## A target minimum optical phonon frequency among crystals that contain germanium

Target: a minimum optical phonon frequency of 132.4 cm⁻¹, within 4.0 cm⁻¹, among 9 crystals that contain germanium. Each candidate is calculated with optB88-vdW in VASP, one after the other.

For each candidate, the volume per atom is already known from earlier calculations:

<table>
<tr><th>candidate</th><th>volume per atom (Å³)</th></tr>
<tr><td>NbGe2 (I4/mmm)</td><td>16.630</td></tr>
<tr><td>WSiGe (I4mm)</td><td>14.768</td></tr>
<tr><td>CoGe2 (fluorite)</td><td>15.242</td></tr>
<tr><td>Ru4Si3Ge (R3)</td><td>13.827</td></tr>
<tr><td>Si3Ge (P-6m2)</td><td>21.273</td></tr>
<tr><td>SiGe (wurtzite)</td><td>21.850</td></tr>
<tr><td>GePbC2 (P-4m2)</td><td>15.291</td></tr>
<tr><td>Si2Ge3Sn (Imm2)</td><td>24.532</td></tr>
<tr><td>GeCO4 (I-4)</td><td>11.134</td></tr>
</table>

In crystals that contain germanium, the minimum optical phonon frequency is mostly lower when the volume per atom is larger, as earlier results show. The search uses this trend to pick candidates.

For Si3Ge, the first candidate, the result is 67.2 cm⁻¹.

Since the value is below the target, a crystal with a smaller volume per atom is chosen next. This is GePbC2, at 15.291 Å³, and it gives 129.7 cm⁻¹.

The result is close enough to the target, and the search stops at this crystal.